Using PBEsol in VASP 6.6.1, I looked for the strain along [11-20] under uniaxial stress that brings the density of Si5GeC6 (P3m1) to 3.65 g/cm³, to within 0.01 g/cm³. I should say that runs are possible at -3, -1.5, 0, +1.5 and +3 % and at nothing in between.

Starting at 0 %, the result was 3.72 g/cm³. The value so far is too high. Since stretching a crystal usually lowers its density, the next setting belongs on the side that corrects this, so I tried +3 %, which gives 3.65 g/cm³. This result is close enough to 3.65 g/cm³, so no further runs are needed. The search took two runs in total.